### Matching a required band gap among crystals that contain tellurium

One at a time, candidates from 10 crystals that contain tellurium are calculated with AM05 in Quantum ESPRESSO until one shows a band gap of 1.396 eV, within 0.060 eV. The geometries come from an earlier relaxation with r2SCAN.

Below, each candidate is listed with its mean atomic mass, which is already known.

| candidate | structure | mean atomic mass (u) |
|---|---|---|
| RhTe2 | Pa-3 | 119 |
| Cu4SiGeTe6 | Cm | 93 |
| La2Te2S | P-3m1 | 113 |
| ZnBeTeSe | Pmm2 | 70 |
| LaTeO | Cmce | 94 |
| ZrSnTeS3 | P2 | 72 |
| Sc2GeTe4 | I-4m2 | 96 |
| Sn2TeS3 | C2 | 77 |
| Zr2TeS3 | C2 | 68 |
| Ir3Te2Se4 | Cm | 128 |

Since earlier results for crystals that contain tellurium mostly pair a higher mean atomic mass with a smaller band gap, the candidates are chosen accordingly.

First, Cu4SiGeTe6 is calculated. Its band gap comes out as 0.000 eV.

Since the value is too low, ZnBeTeSe is chosen next for its lower mean atomic mass of 70 u. It yields 1.426 eV.

This crystal meets the target, and the search ends after two runs.